## Selecting among crystals that contain oxygen by density

For 17 crystals that contain oxygen, the density is calculated with PBE in VASP 6.6.1, candidate by candidate, until one reaches 6.7 g/cm³ within 0.3 g/cm³.

The mean atomic mass of each candidate is already known and is listed below.

| candidate | mean atomic mass (u) |
|---|---|
| Na4TiO3 (P6/mmm) | 23.5 |
| Zn5BiO (P4) | 78.8 |
| Be3CdO4 (P6/mmm) | 25.4 |
| MgZn4O (C2/m) | 50.3 |
| Zr3SnO8 (P1) | 43.4 |
| LaNbO (P4mm) | 82.6 |
| SrO (C2) | 51.8 |
| LiO (P6_3/mmc) | 11.5 |
| MnO (zinc blende) | 35.5 |
| KCdCO3F (P-6m2) | 32.9 |
| KInW2O6 (Fm-3m) | 61.8 |
| Hf3NbO (Pm-3m) | 128.9 |
| Sn3PbO4 (P4mm) | 78.4 |
| MgSnO2 (P4_2/mmc) | 43.8 |
| KNbO3 (cubic perovskite) | 36.0 |
| Na4AlO (Immm) | 22.5 |
| Bi2TeO4 (I4mm) | 87.1 |

Among crystals that contain oxygen, a higher mean atomic mass mostly goes with a higher density, according to earlier results. This guides the choice of candidates.

The first candidate is Na4AlO, with a density of 1.5 g/cm³. Too low. The next candidate, Bi2TeO4, has a higher mean atomic mass of 87.1 u and gives 7.9 g/cm³. The linear estimate from the last two results is a mean atomic mass of about 75.0 u. The closest remaining candidate is Sn3PbO4, with 78.4 u. It gives 6.6 g/cm³. With this value inside the tolerance, the crystal is the one sought, and the workflow finishes after three runs.